**Tuning the transverse strain of Re4As6S3 (R3m) by strain along [11-20] under uniaxial stress**

To find the strain along [11-20] under uniaxial stress giving Re4As6S3 (R3m) a transverse strain of -0.5 % (tolerance 0.1 %), a series of PBEsol calculations was run in GPAW. Only the settings -2, -1, +1 and +2 % can be run.

The search starts at +1 %, with a result of -0.2 %.

The current result is too high. Since a crystal that is stretched in one direction usually shrinks across it, the next run uses +2 %, on the side this indicates. It gives -0.5 %. This meets the target of -0.5 % within the tolerance, and the search stops here.